Calculations with rev-vdW-DF2 (Quantum ESPRESSO 7.5) are used to find the biaxial strain in the (0001) plane that brings the mean nearest-neighbour distance of BN (P-6m2) to 1.51 Å, within 0.01 Å. Calculations are available only at the following settings: 0, +1.5, +3 and +4.5 %.

Starting at 0 %, the calculation returns 1.45 Å. The current value is too low. Since stretching a crystal usually moves its atoms apart, the next run uses +1.5 % and gives 1.47 Å.

The linear estimate is +4.5 %. The nearest setting, +4.5 %, is calculated next and gives 1.52 Å. As this is within tolerance of the target value, no further runs are needed.